# Finding the biaxial strain in the (010) plane at which TaNbP2 (Cm) reaches a target mean nearest-neighbour distance

The mean nearest-neighbour distance of TaNbP2 (Cm) is to reach 2.5291 Å, within 0.0010 Å, by a suitable choice of biaxial strain in the (010) plane. Calculations with PBEsol in VASP 6.6.1 find it. Only the settings -0.8, 0, +0.8 and +1.6 % can be used for runs.

Start at +0.8 %: the result is 2.5223 Å.

With the value too low and given that stretching a crystal usually moves its atoms apart, the search moves to +1.6 %. Result: 2.5286 Å.

This matches 2.5291 Å within the tolerance, which ends the search.